# Matching a wanted ionisation energy across films that contain tantalum

Which of 9 films that contain tantalum has an ionisation energy of 7.52 eV within 0.10 eV? Ionisation energy is calculated one candidate at a time with PBEsol in GPAW.

Each candidate's mean nearest-neighbour distance is already known from earlier calculations:

| candidate | crystal structure | film | mean nearest-neighbour distance (Å) |
|---|---|---|---|
| Ta2ZnO6(001) | C2 | 11.7 Å | 1.87 |
| TaAgO3(11-20) | R-3c | 11.0 Å | 1.99 |
| Sc2TaNbO8(001) | Immm | 10.3 Å | 1.97 |
| LaTaSi2O8(100) | I-4m2 | 6.9 Å | 1.74 |
| TaPO5(100) | P4/nmm | 12.9 Å | 1.63 |
| ScTaO4(100) | I-4m2 | 5.9 Å | 1.93 |
| TaAlO4(010) | C2/c | 10.0 Å | 1.85 |
| TaGe2Sb(11-20) | R3m | 3.7 Å | 2.51 |
| Hf3Ta2O10(001) | – | 8 Å, Ta at the surface | 1.95 |

Among films that contain tantalum, those with a larger mean nearest-neighbour distance have mostly had a lower ionisation energy in earlier results, which guides the search. For TaAgO3(11-20), the first candidate, ionisation energy is 5.68 eV. Since the target is undershot, the next candidate is TaPO5(100), whose mean nearest-neighbour distance is smaller at 1.63 Å, and it returns 7.82 eV. Linear estimate: mean nearest-neighbour distance of about 1.68 Å. Closest remaining candidate LaTaSi2O8(100) (1.74 Å) gives 7.27 eV. Search ended without a match after three runs. The results so far and the search rule place the wanted mean nearest-neighbour distance between 1.63 Å and 1.74 Å, but no untried candidate falls in that range. Closest result: LaTaSi2O8(100), with 7.27 eV.